A target refractive index among crystals of three elements

Using r2SCAN+D3(BJ)-ATM in the unnamed plane-wave code, we calculate the refractive index of 12 crystals of three elements one at a time until one comes to 1.945, within 0.030. Note for reference: the atomic positions and cells were relaxed with r2SCAN before these calculations were run.

For reference, the table below lists the band gap of every candidate, taken from earlier calculations.

```
candidate	band gap (eV)
Na2SeO4 (Fddd)	4.378
Si5GeN8 (I-4)	4.274
SiGeO4 (P2)	5.109
AcClO (P4/nmm)	4.841
ZrHfO4 (Pc)	4.468
ZrHf3O8 (P1)	4.652
Sc2Ge2O7 (C2/m)	5.071
Ge2SiN4 (Cc)	3.170
Mg2SeS (I-42d)	3.635
TiSiO4 (F-43m)	4.580
NbAlO4 (C2/m)	4.042
Ca4Cl5F3 (Pm)	5.455
```

Among crystals of three elements, a larger band gap has mostly gone together with a lower refractive index in earlier results, and we use this to choose. The first candidate is TiSiO4, with a refractive index of 1.569. To bring the value up, we pick Mg2SeS, whose band gap of 3.635 eV is smaller. This yields 2.004. Too high. The next candidate, NbAlO4, has a larger band gap (4.042 eV) and gives 1.974. Since the result lies within the tolerance, this is the crystal sought and no further candidates need checking.